Among 9 crystals that contain gallium, we looked for a crystal whose Young's modulus came to 171.4 GPa, to within 6.0 GPa, running PET-OMat-S in UPET for one candidate at a time. Earlier calculations had already given us the mean nearest-neighbour distance of all the candidates. They are listed here.

```
candidate      structure  mean nearest-neighbour distance (Å)
Ga5AsP3N            Imm2                               2.2964
Ba4Y2ScGaSe10         Cm                               2.7826
AlGa2In2Sb5          R3m                               2.7286
Y6AlGaC2          P4/mmm                               2.6349
YAl2GaN4           P-42m                               1.9864
AlGaAu2O4           R-3m                               2.0179
Al2GaN3            I-4m2                               1.9155
Al2GaIn2N5           R3m                               1.9665
AlGaPN            Pmc2_1                               2.0686
```

The choice was guided by earlier results for crystals that contain gallium, where those with a larger mean nearest-neighbour distance mostly had a lower Young's modulus.

First up was Al2GaIn2N5. Its Young's modulus was 210.0 GPa. The value was too high. Next came AlGaPN, a crystal with a larger mean nearest-neighbour distance (2.0686 Å), and it gave 172.1 GPa. That result met the target, and we were done after two runs.